Which biaxial strain in the (001) plane gives Au2S (Pn-3m) a volume per atom of 25.73 Å³, within 0.01 Å³? We find out by calculation with PW91 in GPAW 26.7.0. Runs are available only at -1, 0, +1 and +2 %.

At +1 %, the first run yields 25.69 Å³. So far the value is too low. We know that stretching a crystal usually gives it more volume. The search therefore moves to +2 %. The result is 25.73 Å³. This falls within the tolerance. No further runs are needed.